At what biaxial strain in the (110) plane does MnFeNi6 (P4/mmm) have an in-plane stress of -5.29 GPa, within 0.90 GPa? Calculations with PBE in Quantum ESPRESSO 7.5 answer this. Of all possible settings, only -2.4, -1.2, +1.2 and +2.4 % are covered by calculations.

At +1.2 %, the starting point, the result is 4.54 GPa.

At this point the value is too high. From physics, more stretching needs more tensile stress, so -1.2 % comes next, with a result of -4.85 GPa.

Here the result is close enough to -5.29 GPa to fall within the tolerance, which ends the search.